I wanted to find the biaxial strain in the (001) plane at which the mean nearest-neighbour distance of CdGeP2 (I-42d) reaches 2.4146 Å, within 0.0010 Å, using PBEsol calculations in VASP. The available settings are limited to 0, +1.5, +3 and +4.5 %, and I have no runs at any other value.

I started at 0 % and obtained 2.3871 Å. The value so far is too low. Since stretching a crystal usually moves its atoms apart, I moved to +3 %, which gave 2.4056 Å.

From a straight line through the last two runs I expected the target near +4.5 %. The run at +4.5 %, the nearest setting, gave 2.4143 Å. The result lies within the tolerance of the target, so no further runs are needed.

Below I list the complete set of runs described so far, ordered as they were made.

```
strain (%)  mean nearest-neighbour distance (Å)
0                                        2.3871
3                                        2.4056
4.5                                      2.4143
```